Search for a bulk modulus target among crystals of three elements

Problem: which of 12 crystals of three elements has a bulk modulus of 52.1 GPa within 7.0 GPa? The bulk modulus is calculated one candidate at a time with PET-OMat-S in UPET 0.3.1. Values of volume per atom for the candidates, from earlier calculations:

| candidate | structure | volume per atom (Å³) |
|---|---|---|
| Co6Ni5Rh | P3m1 | 11.187 |
| TiCo8Mo3 | P3m1 | 12.066 |
| TiAlAs | Fdd2 | 15.995 |
| CoW2Si | F-43m | 13.960 |
| K3Co2Cl7 | I4/mmm | 25.558 |
| NaCoF4 | Cmmm | 13.145 |
| K2PdAs2 | Cmcm | 29.280 |
| Pt4Bi5P3 | R3 | 22.221 |
| GePb3C2 | I-4m2 | 23.638 |
| Li6ZnAg | R-3m | 16.603 |
| InCuPd2 | P3m1 | 16.414 |
| WSiGe | Fdd2 | 14.539 |

In earlier results for crystals of three elements, the bulk modulus mostly falls as the volume per atom rises: a larger volume per atom goes with a lower bulk modulus. The candidates are chosen accordingly.

Calculation begins with CoW2Si, which gives 242.9 GPa. The value is above the target, which calls for a larger volume per atom. K3Co2Cl7, at 25.558 Å³, gives 26.4 GPa. From a straight line through the two latest results, the volume per atom sought is about 24.181 Å³, so GePb3C2, whose volume per atom of 23.638 Å³ is nearest among those remaining, is calculated next. It gives 57.7 GPa. With this result the crystal matches the target of 52.1 GPa within the tolerance, and the search stops.